Calculations with G0W0@PBE in VASP are made, one candidate after another, to find which of 8 crystals that contain molybdenum reaches a minimum direct gap of 1.98 eV within 0.10 eV. These calculations start from structures that had been relaxed with PBEsol. Known in advance for all candidates is the mean atomic mass, as listed here:

```
candidate  structure  mean atomic mass (u)
Na2MoSnO6        R-3                 35.66
MoTeO6          P4mm                 39.94
ZrMoO5            Pm                 38.17
MoN2        P6_3/mmc                 41.32
KAlMo2O8       P-3m1                 32.16
Na2TiMoO6         R3                 28.58
CdMoSiO6        P312                 36.94
Li2ZrMoO6         R3                 29.70
```

The selection is guided by a trend found earlier for crystals that contain molybdenum: those with a higher mean atomic mass tend to have a smaller minimum direct gap. The search begins with KAlMo2O8. Its minimum direct gap is calculated to be 6.53 eV. The value lies above the target. The search therefore turns to MoN2, whose mean atomic mass of 41.32 u is higher, and obtains 1.65 eV. The last two results, joined by a straight line, suggest a mean atomic mass of about 40.70 u. Among the candidates not yet calculated, MoTeO6 (39.94 u) is closest. It gives 2.78 eV. The search ends without a match. From the results so far and the rule that guided the search, the wanted crystal should have a mean atomic mass between 39.94 u and 41.32 u. None of the untried candidates falls in that range. The closest result was that of MoN2, at 1.65 eV.